### Thickness of a film with (10-10) faces and the band gap of TiSiC2 (P6_3mc)

Calculations with LDA in CP2K 2026.2 are used to find the thickness of a film with (10-10) faces at which TiSiC2 (P6_3mc) attains a band gap of 0.972 eV, to within 0.030 eV. Before these calculations, the structures had been relaxed using PBE. Calculations are available only at the settings 5.6, 8.4, 11.2 and 14 Å.

The first run, at 8.4 Å, gives 0.593 eV. As the value falls short of the target and the direction of change is not yet known, a further run at 11.2 Å is made. It yields 0.481 eV. The direction was wrong. A run on the other side, at 5.6 Å, yields 0.955 eV. This value lies within the tolerance of the target, so the search stops here.